This search goes through 16 crystals that contain tin to find one with a maximum zone-centre phonon frequency without LO shift of 745.36 cm⁻¹, within 20.00 cm⁻¹. The maximum zone-centre phonon frequency without LO shift is calculated with PET-OMat-S in UPET, one candidate at a time.

Since the bulk modulus of each candidate was calculated earlier, we can list it right away:

\begin{tabular}{lrr}
\hline
candidate & structure & bulk modulus (GPa) \\
\hline
MoSnS4 & Cmmm & 75.64 \\
NiPdSn2 & P-3m1 & 106.77 \\
Ni2HgSn & P6mm & 103.55 \\
Cu3AuSn4 & C2/m & 76.23 \\
Zr3Sn3N8 & R-3m & 171.74 \\
SnAs & rock salt & 65.71 \\
Zn4SnS5 & R3m & 60.68 \\
Zn2SiSnP4 & I-4 & 72.64 \\
Si6Ge7Sn2C & P3m1 & 67.07 \\
Si7Ge2Sn & R3m & 72.85 \\
MgAgSn & half-Heusler & 53.13 \\
GeSnO4 & Cmmm & 185.51 \\
Fe4Si3Sn & R3 & 150.78 \\
Cu5AuSn6 & P-3m1 & 72.32 \\
Ag2WSnO6 & R-3 & 161.98 \\
CuAg5Sn2 & Pmm2 & 73.90 \\
\hline
\end{tabular}

Since earlier results for crystals that contain tin show that a higher bulk modulus mostly comes with a higher maximum zone-centre phonon frequency without LO shift, the bulk modulus gives us a hint about where to look.

We begin with Zn4SnS5. Its calculated maximum zone-centre phonon frequency without LO shift is 342.83 cm⁻¹.

This is too low, so a crystal with a higher bulk modulus is taken next: Fe4Si3Sn, with 150.78 GPa. It gives 411.93 cm⁻¹.

Because the result is too low, we choose GeSnO4, whose bulk modulus of 185.51 GPa is higher. Its result is 738.49 cm⁻¹.

This is the crystal we were looking for, so the search is finished.